## The elastic constant C11 of crystals of space group P-4m2 compared with a target value

Which of 14 crystals of space group P-4m2 has an elastic constant C11 of 90.4 GPa, within 9.0 GPa? The elastic constant C11 is calculated for one candidate at a time, with PET-OMAD-S in UPET 0.3.1.

The volume per atom of each candidate, known from earlier calculations, is listed in the following table.

| candidate | volume per atom (Å³) |
|---|---|
| In6BiSb5 | 35.08 |
| TiAl2W5 | 15.23 |
| GaInN2 | 13.35 |
| YGaN2 | 14.43 |
| CsKMgTe2 | 40.65 |
| In3AgAs2Se2 | 27.81 |
| Al3InAs2N2 | 16.49 |
| HfAlTlBi2 | 30.96 |
| AlGa2InAs4 | 24.10 |
| AlInP2 | 22.76 |
| In3CuSb2Se2 | 28.98 |
| Pt2BrN | 16.23 |
| Ga2PN | 15.35 |
| CsKMgSe2 | 33.39 |

Among crystals of space group P-4m2, a larger volume per atom has mostly been found together with a lower elastic constant C11 in earlier results, and the selection was guided accordingly.

1. The first candidate is AlInP2, and its elastic constant C11 comes out as 128.8 GPa.
2. A crystal with a larger volume per atom is required, as the last value is too high. AlGa2InAs4, whose volume per atom is 24.10 Å³, yields 110.7 GPa.
3. With the result too high, In3CuSb2Se2 is taken next, as its volume per atom of 28.98 Å³ is larger. It gives 84.2 GPa.

The target of 90.4 GPa is matched within the tolerance by this crystal, and the search was closed after three runs.